Question: at which biaxial strain in the (001) plane does the maximum zone-centre phonon frequency without LO shift of CoSi (P2_13) reach 400.02 cm⁻¹, within 0.80 cm⁻¹? Calculations with MACE-MPA-0 in MACE 0.3.16 answer it. Runs are available only at 0, +1.2, +2.4 and +3.6 %.

At 0 %, the first run gives 413.31 cm⁻¹. First run: extreme setting, value too high. Remaining settings lie on one side. Run at +1.2 % gives 405.77 cm⁻¹. A straight line through the two latest runs meets the target at about +2.1 %. At +2.4 %, the nearest setting, the run gives 400.49 cm⁻¹. This is within the tolerance. The search ends.